One candidate at a time, the Young's modulus of 10 crystals that contain indium is calculated with PET-OMat-S in UPET until one comes to 36.9 GPa, within 7.0 GPa. Earlier calculations give the volume per atom of each candidate:

```
candidate,structure,volume per atom (Å³)
YAl2InN4,Pm,13.442
Al3GaIn4N8,Cm,13.349
InTlCu2Se4,I-4,25.968
InCu2Au,P4/mmm,15.798
Al3InAg4Te8,C2,32.332
ThIn4C4,I4/m,16.644
Ga4InN5,Immm,10.487
ZrInCuBi,P4/nmm,21.287
Ga2In4As5N,C2,24.875
AlGa2In3N6,C2/m,11.181
```

In earlier results for crystals that contain indium, the Young's modulus is mostly lower when the volume per atom is larger. This is used to choose the next candidate.

1. The search starts with ThIn4C4, which gives 108.7 GPa.
2. This is too high, so the next candidate has a larger volume per atom: Ga2In4As5N, with 24.875 Å³. It gives 75.7 GPa.
3. The result exceeds the target. Next is a crystal with a larger volume per atom, InTlCu2Se4 (25.968 Å³), which gives 50.6 GPa.
4. Too high. The next choice is Al3InAg4Te8, whose volume per atom is larger at 32.332 Å³. It yields 40.9 GPa.

The target value 36.9 GPa is met by this crystal, and the search stops.